**Finding the right biaxial strain in the (0001) plane for a chosen density in Si7SnC8 (P3m1)**

At which biaxial strain in the (0001) plane does the density of Si7SnC8 (P3m1) reach 3.774 g/cm³, within 0.020 g/cm³? Calculations with PET-MAD-S 1.6 in UPET 0.3.1 can answer this. Runs were possible at a fixed set of settings only. These were -2.4, -1.2, 0, +1.2 and +2.4 %.

We start at +2.4 %. The result is 3.702 g/cm³. The current value is too low. Here the physics helps, since stretching a crystal usually lowers its density. The next setting is therefore 0 %. It gives 3.860 g/cm³. A straight line through the last two runs hits the target at about +1.3 %. The nearest available setting is +1.2 %. It gives 3.780 g/cm³. This is close enough. At +1.2 %, the value is 3.780 g/cm³. The search took three runs.